# The maximum zone-centre phonon frequency without LO shift across crystals of space group C2/m and the crystal closest to a target

Target: a maximum zone-centre phonon frequency without LO shift of 207 cm⁻¹, with a tolerance of 20 cm⁻¹, from a pool of 13 crystals of space group C2/m. We calculate candidates one by one with MACE-MPA-0+D3(BJ) in MACE.

We already have the mean nearest-neighbour distance for all candidates from earlier calculations. Here they are.

| candidate | mean nearest-neighbour distance (Å) |
|---|---|
| Na3GaO3 | 2.028 |
| Mg3Zn2Be3S8 | 2.243 |
| MgZn6O7 | 2.135 |
| Sc2O3 | 2.038 |
| Bi4Te4SeS | 3.032 |
| Hf2Zn2GeO8 | 1.968 |
| AlInCu2O4 | 1.904 |
| Sc2Se3 | 2.626 |
| YAl2Cu3O6 | 1.894 |
| Ge3As2P | 2.403 |
| LaSc4InN6 | 2.209 |
| Mg3Zn2Hg3S8 | 2.411 |
| LaTaPb2O6 | 2.152 |

For crystals of space group C2/m, earlier results point to a pattern: when the mean nearest-neighbour distance is larger, the maximum zone-centre phonon frequency without LO shift is mostly lower. We choose candidates with that in mind.

The first candidate is Mg3Zn2Hg3S8, and its maximum zone-centre phonon frequency without LO shift comes out as 378 cm⁻¹. Since that is too high, we choose Sc2Se3, with a larger mean nearest-neighbour distance of 2.626 Å, and obtain 295 cm⁻¹. Above the target, so a larger mean nearest-neighbour distance is next: Bi4Te4SeS with 3.032 Å. Result: 198 cm⁻¹. So this crystal is the one we were looking for.